At which biaxial strain in the (001) plane does the birefringence of CO2 (P4_12_12) reach 0.0196, within 0.0020? This is answered with LDA calculations in Quantum ESPRESSO. Before these calculations, all structures had been relaxed with PBEsol. The available settings are limited to -3.6, -2.4, -1.2 and 0 %.

Starting at 0 %, the calculation gives 0.0060. The first run used the setting at one end of the range, and its value came out too low. That leaves only the settings on one side, so -1.2 % is tried next. It gives 0.0195. This meets the target of 0.0196 within tolerance, so no further runs are needed.